This example searches among 11 crystals of space group P3m1. The goal is a maximum atomic spin moment of 2.82 μB, within 0.10 μB. Each run calculates one candidate with PBE in Quantum ESPRESSO. From earlier calculations, each candidate has a known volume per atom. The table gives them.

```
candidate  volume per atom (Å³)
CoNiGe                   11.724
GaCuO2                   12.467
CoNiRu2                  12.603
ZnCoO2                   12.072
CoSnN2                   13.045
MnCoTeSe                 18.842
Mg4MnS5                  22.891
TiCr4CN4                  8.496
TiV4CN4                   8.990
CoCuAu                   13.968
InCoAgPd                 16.630
```

Earlier results for crystals of space group P3m1 show that those with a larger volume per atom mostly have a larger maximum atomic spin moment. We use this to choose the next candidate. We start with GaCuO2. The result is 0.14 μB. We are too low. A crystal with a larger volume per atom should help. MnCoTeSe has 18.842 Å³ and gives 3.73 μB. By a linear estimate, the target needs a volume per atom of about 17.226 Å³. The nearest crystal left is InCoAgPd, with 16.630 Å³. Its value is 1.70 μB. Summary of the search. Lower bound on the volume per atom: 16.630 Å³. Upper bound: 18.842 Å³. Both bounds follow from the results so far and the search rule. Untried candidates in this range: none. Closest result: MnCoTeSe, with 3.73 μB.